We screened 13 crystals that contain gallium for a volume per atom of 11.27 Å³, within 0.70 Å³, by calculating one candidate at a time with PBE in GPAW.

The table below gives the known mean atomic mass of each candidate.

```json
[
  {"candidate": "Ga2CoTe4 (P-42m)", "mean atomic mass (u)": 101},
  {"candidate": "GaNi3 (Cu3Au type)", "mean atomic mass (u)": 61},
  {"candidate": "Cs2KGaF6 (Fm-3m)", "mean atomic mass (u)": 49},
  {"candidate": "Ga2SbAs (Pmn2_1)", "mean atomic mass (u)": 84},
  {"candidate": "GaAuSeS (R3m)", "mean atomic mass (u)": 94},
  {"candidate": "AlGa2InSb2As2 (Cm)", "mean atomic mass (u)": 84},
  {"candidate": "AlGaInP3 (P3m1)", "mean atomic mass (u)": 51},
  {"candidate": "AlGa (P-3m1)", "mean atomic mass (u)": 48},
  {"candidate": "GaAl3N4 (P3m1)", "mean atomic mass (u)": 26},
  {"candidate": "GaIn (C2/m)", "mean atomic mass (u)": 92},
  {"candidate": "AlGaIn2S6 (P-6m2)", "mean atomic mass (u)": 52},
  {"candidate": "Ti3V3GaGe (R3)", "mean atomic mass (u)": 55},
  {"candidate": "GaCu3 (Cu3Au type)", "mean atomic mass (u)": 65}
]
```

Candidates were chosen according to earlier findings for crystals that contain gallium, in which a higher mean atomic mass mostly accompanied a larger volume per atom.

We began with AlGa2InSb2As2, which gave 28.26 Å³.

The value lay above the target, and the search moved to a lower mean atomic mass. The candidate GaAl3N4, with a mean atomic mass of 26 u, gave 11.09 Å³.

The target was met by GaAl3N4, at 11.09 Å³, after two runs.